To answer at which pressure the band gap of MgAl2O4 (spinel) reaches 5.504 eV within 0.010 eV, runs with PBE+D3 in Quantum ESPRESSO are carried out. Before these calculations, all structures were relaxed with PBEsol. Only the settings 0, 1.5, 3 and 4.5 GPa were available for the runs.

A first run is made at 0 GPa and gives 5.355 eV. Because the opening run already used the outermost setting and came out too low, the search could move in one direction only. The next run used 3 GPa, with the result 5.501 eV. This is within the tolerance, so the search ends here.